Runs with PBEsol in Quantum ESPRESSO 7.5 are used to find the biaxial strain in the (110) plane at which Sn (diamond) has a Poisson's ratio of 0.2638, to within 0.0009. Calculations are available only at the following settings: 0, +0.75, +1.5 and +2.25 %.

The first run, at 0 %, gives 0.2773.
The first run was made at a setting at one end of the range, and its value was too high, so only settings on one side remain. The next run therefore uses +0.75 %, which gives 0.2702.
Drawing a straight line through the last two results gives about +1.43 % for the target. The run is made at +1.5 %, the nearest available setting, and yields 0.2641.
That is close enough to 0.2638, and no further runs are made. In total three runs were needed.